We calculate the ionisation energy of 12 films that contain zinc one by one with r2SCAN in VASP until one reaches 5.77 eV within 0.10 eV. The following table collects the mean nearest-neighbour distance of the candidates from earlier calculations.

```
candidate	crystal structure	film	mean nearest-neighbour distance (Å)
Zn2TeS(11-20)	R3m	8.1 Å	2.37
SrZnAsF(100)	P4/nmm	8.1 Å	2.43
ZnCdHgTe3(100)	Imm2	6.7 Å	2.71
ZnGeN2(11-20)	R3m	6.4 Å	1.84
ZnSe(110)	zinc blende	10.0 Å	2.41
V2Zn2O7(110)	C2/m	5.0 Å	1.77
MgZn3Cd2S6(10-10)	P31m	5.9 Å	2.32
Zn3Te2Se(11-20)	P3m1	6.4 Å	2.50
ZnBeCdSe3(11-20)	P3m1	7.9 Å	2.34
Zn2CdHg3Te6(010)	Cm	20.1 Å	2.71
KZnP(11-20)	P6_3/mmc	4.0 Å	2.54
ZnGa2S4(101)	I-42m	14.0 Å	2.25
```

The choice follows a trend from earlier results for films that contain zinc: where the mean nearest-neighbour distance is larger, the ionisation energy is mostly lower. The search begins with V2Zn2O7(110). Its ionisation energy is 8.01 eV. The last value lies above the target, so the next candidate needs a larger mean nearest-neighbour distance. We choose MgZn3Cd2S6(10-10) (2.32 Å), which gives 6.42 eV. A linear estimate from the last two results suggests a mean nearest-neighbour distance of roughly 2.54 Å. The closest remaining candidate is KZnP(11-20), with 2.54 Å, whose calculation yielded 3.21 eV. By linear estimate from the last two results, the target lies near a mean nearest-neighbour distance of 2.36 Å. The closest remaining candidate, Zn2TeS(11-20) at 2.37 Å, gives 5.74 eV. This is the crystal in question, and the search ends after four runs.